Cs2O (R-3m): finding the biaxial strain in the (0001) plane that gives a chosen volume per atom

We want to find the biaxial strain in the (0001) plane at which Cs2O (R-3m) has a volume per atom of 36.1 Å³, allowing a tolerance of 0.1 Å³. The calculations use WC in Quantum ESPRESSO. The available settings for this search are -1, 0, +1 and +2 %, so the answer has to be taken from these alone.

A first calculation at 0 % gives a value of 35.2 Å³. With the value too low, the choice of the next setting follows from the fact that stretching a crystal usually gives it more volume. Accordingly, +1 % is tried next, and it yields 36.1 Å³. This is within the tolerance of the target, so the search ends here.